A search over biaxial strain in the (0001) plane for a given mean nearest-neighbour distance in ScInCdO4 (R3m)

We want to find the biaxial strain in the (0001) plane at which ScInCdO4 (R3m) has a mean nearest-neighbour distance of 2.1243 Å, within 0.0010 Å. The runs are done with AM05, using SIESTA. We should keep in mind that runs can only be made at the following settings: 0, +0.8, +1.6 and +2.4 %.

A first run at 0 % yields 2.1170 Å. The value so far is too low. Since stretching a crystal usually moves its atoms apart, the next setting should lie on the side this indicates, and so we take +0.8 %, which gives 2.1223 Å. Since the change went the right way but not far enough, the next run is at +1.6 %. It gives 2.1276 Å. No available setting meets the tolerance. The target of 2.1243 Å lies between the results for the neighbouring settings +0.8 % and +1.6 %, yet both miss it by too much. The nearest is +0.8 %, with 2.1223 Å, and linear interpolation places the target at roughly +1.10 %.

It helps to have the runs side by side, so here they are in the order in which they were performed.

```json
[
  {"strain (%)": 0, "mean nearest-neighbour distance (Å)": 2.1170},
  {"strain (%)": 0.8, "mean nearest-neighbour distance (Å)": 2.1223},
  {"strain (%)": 1.6, "mean nearest-neighbour distance (Å)": 2.1276}
]
```